## Screening crystals of space group C222 by effective hole mass

One candidate at a time, calculations with PBEsol in Quantum ESPRESSO 7.5 determine the effective hole mass until one of 11 crystals of space group C222 gives 0.6 mₑ within 0.1 mₑ.

For each candidate, the band gap is already known from earlier calculations:

<table>
<tr><th>candidate</th><th>band gap (eV)</th></tr>
<tr><td>AlGa5P6</td><td>1.472</td></tr>
<tr><td>AlGaIn4As2P4</td><td>0.615</td></tr>
<tr><td>TiSi2O6</td><td>4.285</td></tr>
<tr><td>Al4GaInP6</td><td>1.484</td></tr>
<tr><td>Al6AsP5</td><td>1.324</td></tr>
<tr><td>B6SbAsP4</td><td>0.684</td></tr>
<tr><td>Al4Cu2AsPSe4</td><td>0.770</td></tr>
<tr><td>TiC2O6</td><td>2.766</td></tr>
<tr><td>Al2GaN3</td><td>3.181</td></tr>
<tr><td>ZnBe2F6</td><td>5.982</td></tr>
<tr><td>La4Te2SO3</td><td>1.851</td></tr>
</table>

For crystals of space group C222, earlier results link a larger band gap to a larger effective hole mass in most cases. The choice of the next candidate follows this trend. The first result, for TiC2O6, is 2.0 mₑ. The value is too high, so B6SbAsP4, with a smaller band gap of 0.684 eV, comes next and gives 0.3 mₑ. A straight line through the last two results puts the target at a band gap of about 1.051 eV. Among the remaining candidates, Al6AsP5 comes nearest (1.324 eV) and gives 0.3 mₑ. The result falls short of the target. The search moves to a larger band gap and takes La4Te2SO3 (1.851 eV), which gives 0.6 mₑ. With this match, the search concludes after four runs.